At which biaxial strain in the (0001) plane does the mean nearest-neighbour distance of Sb (R-3m) come to 2.947 Å, within 0.003 Å? I tried to answer this with r2SCAN calculations in VASP. The settings available to me were limited to -1, 0, +1 and +2 %.

I began with 0 %, which gives 2.928 Å. So far the value was too low. It is well established that stretching a crystal usually moves its atoms apart, so the next setting to try was +2 %, and it gave 2.953 Å.

0 % and +2 % lie on either side of the target, so +1 % is the natural next step. It gives 2.940 Å. The search finishes without a match. The target of 2.947 Å falls between the results for the neighbouring settings +1 % and +2 %, yet both miss it by more than the tolerance. I would pick +2 %, at 2.953 Å, as the closest, and a straight line between the two results crosses the target at roughly +1.5 %.